At what shear strain between [100] and [010] does HfO2 (P2_1/c) have a maximum zone-centre phonon frequency without LO shift of 771.85 cm⁻¹, within 0.60 cm⁻¹? r2SCAN runs in the unnamed code are used to find out. At 0, +1.5, +3 and +4.5 % a run is possible, and at no other setting.

Run one: 0 %, giving 770.32 cm⁻¹. Already at an end of the range, the first run gave a value that is too low. That leaves settings on one side only. Next is +3 %, which gives 776.42 cm⁻¹. The target lies between the results at 0 % and +3 %. So +1.5 %, between them, comes next. It gives 771.87 cm⁻¹. That is within the tolerance of the target, so the search ends. Interpolation between the runs puts exactly 771.85 cm⁻¹ at roughly +1.48 %.